The aim is to find the share of Se replaced by Te at which HfSeS (single layer) has a lattice parameter b of 11.243 Å, to within 0.020 Å. I use PBEsol in VASP. I can run calculations only at the following settings: 0, 33.3, 50, 83.3 and 100 %.

At 0 %, the result is 10.968 Å. My first run used the setting at one end of the range, and its result came out too low. That leaves only settings on one side, so I ran 50 % next, which gives 11.126 Å. Drawing a straight line through the last two results puts the target near 87 %. At 83.3 %, the nearest setting, I obtain 11.238 Å. This result lies within the tolerance of the target, and I stop after three runs.